The task is to identify which of 14 films that contain mercury has a band gap of 1.58 eV, within 0.06 eV. The band gap is calculated with PBEsol in the unnamed code, one candidate at a time. The table below lists the mean nearest-neighbour distance of the candidates, taken from earlier calculations.

| candidate | crystal structure | film | mean nearest-neighbour distance (Å) |
|---|---|---|---|
| ZnHg3Te2Se2(010) | Cm | 4.4 Å | 2.5373 |
| Y4InAgHg2(11-20) | R-3m | 10.3 Å | 3.0801 |
| MgCdHg3S5(100) | Imm2 | 4.1 Å | 2.4334 |
| Al21Ag5Hg2(11-20) | – | 10 Å, Hg at the surface | 2.7374 |
| Cd3HgGe4N8(010) | – | 14 Å, Hg at the surface | 1.9283 |
| Tl2HgSiTe4(001) | I-42m | 10.5 Å | 2.7866 |
| HgSO4(100) | Pmn2_1 | 9.8 Å | 1.6133 |
| Hg2Pb3Te5(11-20) | – | 11 Å, Hg at the surface | 2.9945 |
| ZnCdHg4Se6(010) | Cm | 12.8 Å | 2.5396 |
| Ag2HgGeSe4(100) | I-42m | 14.7 Å | 2.4530 |
| AlAgHg2S4(100) | I-42m | 11.5 Å | 2.3238 |
| Cd4HgTe5(100) | I-4 | 20.5 Å | 2.7602 |
| CdHg4S5(11-20) | R3m | 4.1 Å | 2.4500 |
| Ga10Hg5Se6S4(010) | – | 9 Å, S at the surface | 2.4760 |

In earlier results for films that contain mercury, the crystals with a larger mean nearest-neighbour distance mostly have a smaller band gap. The search makes use of this.

1. The search begins with ZnHg3Te2Se2(010), which gives 1.41 eV.
2. Since the result is too low, the search moves to a smaller mean nearest-neighbour distance. The candidate MgCdHg3S5(100), whose mean nearest-neighbour distance is 2.4334 Å, gives 1.55 eV.

It is thus the crystal that was sought, and the search ends here.